Target: a reflectance at 589 nm of 32.9 %, within 2.0 %. The candidates are 9 crystals of space group C2. Their reflectance at 589 nm is calculated one by one with r2SCAN in VASP 6.6.1.

Earlier calculations supply the band gap. The table gives it for every candidate.

```json
[
  {"candidate": "Sc2In2P3F3", "band gap (eV)": 0.73},
  {"candidate": "Sc2In2As3F3", "band gap (eV)": 0.52},
  {"candidate": "Sc2In2N3F3", "band gap (eV)": 2.14},
  {"candidate": "Cu3Au2Sn", "band gap (eV)": 0.00},
  {"candidate": "CuAsN2", "band gap (eV)": 0.00},
  {"candidate": "Sc2In2Sb3F3", "band gap (eV)": 0.00},
  {"candidate": "W2Mo4Si3", "band gap (eV)": 0.00},
  {"candidate": "Cu4AuSn", "band gap (eV)": 0.00},
  {"candidate": "NaAl2Ag3B2S8", "band gap (eV)": 2.65}
]
```

Earlier results cover crystals of space group C2. In them, a lower reflectance at 589 nm usually accompanies a larger band gap. That trend guides which candidate comes next. The opening candidate is Cu4AuSn, with a result of 71.1 %. The result is too high. Next comes NaAl2Ag3B2S8, with a larger band gap of 2.65 eV. Its value is 19.1 %. The last two results define a straight line. It reaches the target at a band gap of roughly 1.95 eV. Sc2In2N3F3, at 2.14 eV, is the nearest remaining crystal. It yields 18.0 %. With Sc2In2N3F3, the result drifted away from the target. So the band gap is only a rough guide. The search goes on. Since the value is too low, Sc2In2P3F3 is tried next for its smaller band gap of 0.73 eV. It gives 33.3 %. This is the crystal sought. The search is complete.